### Which biaxial strain in its plane gives TiSe2 (single layer) the film height we want

For TiSe2 (single layer), I searched for the biaxial strain in its plane that gives a film height of 3.075 Å, within 0.006 Å. The runs used PBE in GPAW 26.7.0. I can only run it at -2, -1, 0, +1 and +2 %.

I started at 0 %. That gives 3.104 Å. That is too high. One run doesn't show which way to go, so I made a second one at -1 %. It gives 3.138 Å. A straight line through the last two runs reaches the target at about +0.9 %. The nearest available setting is +1 %, which gives 3.073 Å. This one is within the tolerance. The search is finished.